The target is a longitudinal speed of sound of 4.961 km/s, within 0.100 km/s, and the candidates are 14 crystals of space group Fm-3m. Calculations with PET-OMat-S in UPET are run for one of them at a time. Earlier calculations give the volume per atom of each candidate, as listed below.

```json
[
  {"candidate": "Na2NiF6", "volume per atom (Å³)": 12.5},
  {"candidate": "Rh7W", "volume per atom (Å³)": 14.2},
  {"candidate": "ZnWPb2O6", "volume per atom (Å³)": 13.3},
  {"candidate": "Cs2TlNiF6", "volume per atom (Å³)": 18.3},
  {"candidate": "Cs2SiF6", "volume per atom (Å³)": 20.6},
  {"candidate": "BaCaMn2O6", "volume per atom (Å³)": 12.0},
  {"candidate": "Li6VBr8", "volume per atom (Å³)": 22.3},
  {"candidate": "Rb2CuPbBr6", "volume per atom (Å³)": 34.0},
  {"candidate": "Ir7W", "volume per atom (Å³)": 14.6},
  {"candidate": "Au7Pt", "volume per atom (Å³)": 17.6},
  {"candidate": "Au7W", "volume per atom (Å³)": 17.7},
  {"candidate": "Al7Pt", "volume per atom (Å³)": 15.6},
  {"candidate": "Co7Pt", "volume per atom (Å³)": 11.6},
  {"candidate": "Co7W", "volume per atom (Å³)": 11.3}
]
```

In earlier results for crystals of space group Fm-3m, the volume per atom and the longitudinal speed of sound mostly move in opposite directions: a larger volume per atom tends to come with a lower longitudinal speed of sound. This informs which candidate we take.

The search begins with Rh7W, whose longitudinal speed of sound turns out to be 5.802 km/s.

That is too high, so we turn to a crystal with a larger volume per atom: Cs2TlNiF6, whose volume per atom is 18.3 Å³. It gives 3.655 km/s.

Treating the last two results as lying on a straight line, we expect the target near a volume per atom of 15.8 Å³. We take Al7Pt, whose volume per atom of 15.6 Å³ is closest, and get 4.998 km/s.

The calculation for Al7Pt gives 4.998 km/s, close enough to 4.961 km/s, and we stop after three runs.